The goal is the biaxial strain in the (0001) plane that brings the density of Ga3InSeS3 (P3m1) to 4.388 g/cm³, within 0.008 g/cm³. We calculate with PBE+D3(BJ) in VASP. For this question, the data set offers runs at -0.8, 0, +0.8 and +1.6 % and nowhere else.

At 0 %, the first calculation yields 4.430 g/cm³. The value so far is too high. Since stretching a crystal usually lowers its density, the search moves to +1.6 %, which gives 4.334 g/cm³. A straight line through the last two runs reaches the target at about +0.70 %. The nearest available setting is +0.8 %, which gives 4.383 g/cm³. This value falls within the tolerance of the target, so the search ends here after three runs.